## Which pressure gives Ti3VSi2Ge2 (Pmmm) the wanted volume per atom

At which pressure does Ti3VSi2Ge2 (Pmmm) have a volume per atom of 13.9 Å³, within 0.1 Å³? The calculations below, done with PBE in the unnamed code, answer this. The available settings for runs are 0, 4, 8 and 12 GPa, and no others.

I started at 0 GPa, which gives 15.1 Å³. The value so far is too high. Since pressure lowers the volume per atom, the next run was 4 GPa, which gave 14.6 Å³. A straight line through the last two runs reaches the target at about 9.6 GPa. The nearest available setting is 8 GPa, which gives 14.2 Å³. Drawing a straight line through the last two results puts the target near 11.0 GPa. I ran the nearest setting, 12 GPa, and got 13.9 Å³. That is close enough to 13.9 Å³, so no further runs are needed.